The question is which biaxial strain in its plane gives WSeS (single layer) a minimum direct gap of 1.85 eV, within 0.03 eV. Runs at several settings with PBE in Quantum ESPRESSO answer it. For reference, the available settings are -2, -1, 0, +1 and +2 %, and no others.

The search starts at 0 %, with a result of 1.70 eV. The first value falls short of the target. A second run at −1 % shows the direction of change and gives 1.84 eV. The value is now close enough to 1.85 eV, and the search ends after two runs.